Goal: a defect formation energy of 9.130 eV, to within 0.300 eV. The candidates are 10 zirconium vacancies. PBE+D3(BJ) calculations in GPAW are run for one at a time.

Below is the maximum shift of a host atom of each candidate, taken from earlier calculations.

| candidate | crystal structure | defect | max. shift of a host atom (Å) |
|---|---|---|---|
| ZrHfSe4 | P-3m1 | Zr vacancy, cell of 23 atoms | 0.073 |
| ZrS2 | CdI2 type | Zr vacancy, cell of 26 atoms | 0.982 |
| ZrTiS4 | P-3m1 | Zr vacancy, +1% biaxial strain in the (0001) plane, cell of 23 atoms | 0.045 |
| ZrHfS4 | P2/m | Zr vacancy, cell of 23 atoms | 0.902 |
| ZrHf2S6 | P-3m1 | Zr vacancy, cell of 35 atoms | 0.056 |
| ZrHf2Se6 | P-3m1 | Zr vacancy, cell of 35 atoms | 0.114 |
| ZrTeSe | P3m1 | Zr vacancy, cell of 26 atoms | 0.093 |
| ZrBr3 | P6_3/mcm | Zr vacancy, cell of 23 atoms | 0.412 |
| ZrSnSe2S2 | Pm | Zr vacancy, cell of 23 atoms | 0.776 |
| ZrSeS | P-6m2 | Zr vacancy (next to 6 S), cell of 23 atoms | 0.502 |

Earlier results for zirconium vacancies show a trend. Those with a larger maximum shift of a host atom mostly have a lower defect formation energy. This guides the choice.

1. For the Zr vacancy in ZrHfS4, the first candidate, the calculation gives 7.327 eV.
2. The value is below the target. Next is the Zr vacancy in ZrSnSe2S2, with a smaller maximum shift of a host atom of 0.776 Å. It gives 6.562 eV.
3. This goes against the rule of thumb. The Zr vacancy in ZrSnSe2S2 moved the result away from the target. Other factors matter besides maximum shift of a host atom. The search continues. To bring the value up toward the target, we take the Zr vacancy in ZrBr3, with a smaller maximum shift of a host atom of 0.412 Å. Its result is 1.347 eV.
4. For the Zr vacancy in ZrBr3, the value went the wrong way. So maximum shift of a host atom alone does not decide the result. We continue. With the result below the target, I go to a smaller maximum shift of a host atom and calculate the Zr vacancy in ZrTiS4 (0.045 Å). It gives 9.045 eV.

Close enough. This is the crystal with a result near 9.130 eV, and no more candidates are needed.